This section searches for the biaxial strain in the (11-20) plane that gives MoSe2 (P6_3/mmc) a volume per atom of 21.483 Å³, with a tolerance of 0.100 Å³. All runs use r2SCAN+D3(BJ), as implemented in the unnamed plane-wave code. The available settings are limited to -3, -1.5, 0, +1.5 and +3 %.

The first run, at 0 %, gives 20.469 Å³. It is known that stretching a crystal usually gives it more volume. With the value so far too low, the search moves to +1.5 %, which yields 20.998 Å³. A straight line through the two latest runs meets the target at roughly +2.9 %. The next run is therefore at +3 %, the nearest available setting, giving 21.545 Å³. This meets the target of 21.483 Å³ within the tolerance, and no further runs are needed.